This search asks which share of Cu replaced by Al gives Cu (fcc) a density of 3.9 g/cm³, with a tolerance of 0.2 g/cm³. The answer comes from a series of calculations with PET-OMat-S in UPET. Only 0, 25, 50 and 75 % are available as settings for the runs, and any answer must be chosen from among them.

At 50 %, the starting point of the search, the result is 5.6 g/cm³. This is too high, but from a single run we cannot yet tell which way to go, so we make a second run at 75 %. It gives 4.0 g/cm³. The result lies within the tolerance, which means the search is finished. Reaching 3.9 g/cm³ took two runs.